### Matching a target density of states near the Fermi level within a set of crystals of space group Pmm2 that contain antimony

The goal is a density of states near the Fermi level of 0.55 states/eV per atom, within 0.02 states/eV per atom, among 10 crystals of space group Pmm2 that contain antimony. The candidates are calculated one by one with PBEsol in SIESTA.

The table below collects the volume per atom for every candidate, taken from earlier calculations.

```
candidate   volume per atom (Å³)
Ag3Pt3SnSb                 17.44
GaBSbAs                    20.70
AlGa3Sb3N                  23.32
Al2Ni6BiSb                 14.48
GaAg6Sb                    17.60
Ni6Ag2BiSb                 15.07
AlAg6Sb                    17.51
Cu3Pt3SnSb                 15.44
Mg3Pt3SnSb                 17.97
Ni6Sn2BiSb                 15.54
```

The choice is guided by a pattern seen in earlier results for crystals of space group Pmm2 that contain antimony: a larger volume per atom mostly comes with a lower density of states near the Fermi level.

The first candidate is GaAg6Sb, and its density of states near the Fermi level comes out as 0.26 states/eV per atom.

Below target. A candidate with a smaller volume per atom is taken: Al2Ni6BiSb, volume per atom = 14.48 Å³, giving 0.55 states/eV per atom.

That matches the target of 0.55 states/eV per atom closely enough, and this crystal is the one the search was after.